# Finding the pressure that gives ZrHf2O6 (Immm) the wanted lattice parameter b

To find the pressure for which the lattice parameter b of ZrHf2O6 (Immm) equals 4.986 Å within 0.003 Å, we run a series of PET-OMAD-S calculations in UPET. Runs are only possible at the following settings: 0, 3, 6 and 9 GPa.

We start at 0 GPa, which gives 5.038 Å. It is well established that pressure usually shortens the lattice parameters. With the current value too high, the sensible next choice is 3 GPa, and it yields 5.019 Å. A linear estimate from the last two results puts the target near 8.2 GPa. We therefore run at 9 GPa, the closest available setting, and obtain 4.985 Å. The result falls within the tolerance, which completes the search in three runs.